The 8 crystals that contain platinum are searched for an effective electron mass of 0.30 mₑ, within 0.01 mₑ, by calculating one candidate at a time with PW91 in GPAW 26.7.0. The crystal structures were relaxed beforehand with PBE.

The band gap of each candidate is known from earlier calculations:

```
candidate            band gap (eV)
Li2PtH4 (I4/mmm)             1.824
NaLiPtH4 (I-4m2)             2.131
Rb2PtC2 (P-3m1)              1.101
Li2Pt4BiAsO8 (P4mm)          0.509
K2PtC2 (P-3m1)               0.948
Na2PtH4 (I4/mmm)             2.103
Na2PtC2 (P-3m1)              0.339
TiPt2SnS8 (C2/m)             0.377
```

For crystals that contain platinum, earlier results link a larger band gap mostly to a larger effective electron mass. The search uses this to choose candidates.

1. The first candidate is K2PtC2, with an effective electron mass of 0.27 mₑ.
2. To bring the value up, Rb2PtC2 with a larger band gap (1.101 eV) is calculated next: 0.30 mₑ.

The result is within the tolerance, and this crystal is the one sought.